### A crystal with the target maximum gap near the Fermi level among point defects in crystals that contain oxygen

The aim of this search is a maximum gap near the Fermi level of 0.489 eV within 0.070 eV among 8 point defects in crystals that contain oxygen. The maximum gap near the Fermi level of each candidate was calculated individually with PBEsol+U in SIESTA 5.4.2. For reference, the candidates and their change in volume per atom, known from earlier calculations, are:

```
candidate  crystal structure                                                               defect  change in volume (%)
ZrHf2TiO8               Pmm2                                                              12.5% N                 0.987
TiO2                I4_1/amd  In-doped, +2.4% biaxial strain in the (001) plane, cell of 24 atoms                 3.695
Li4H3BrO3             P2_1/m                                                             6.25% Co                -0.380
ZnSnO3                   R-3                                           Ta-doped, cell of 40 atoms                 0.443
CsCuO2                  Cmcm                                                             12.5% Zn                 0.389
Li2Ti6O13               C2/m                                                              3.85% N                 0.483
InCuO2              P6_3/mmc                                           Cd-doped, cell of 32 atoms                 0.252
CdTiO3                   R-3                                                              16.7% N                 1.635
```

To choose among the candidates, I relied on earlier results for point defects in crystals that contain oxygen: in these, the maximum gap near the Fermi level is mostly larger where the change in volume per atom is larger.

For the first candidate, CsCuO2 with 12.5% Zn, the calculation gives 0.700 eV.

Because this is too high, I picked Cd-doped InCuO2 next, with a smaller change in volume per atom (0.252 %). The calculation yields 0.458 eV.

For Cd-doped InCuO2, I obtain 0.458 eV, which satisfies the target after two runs.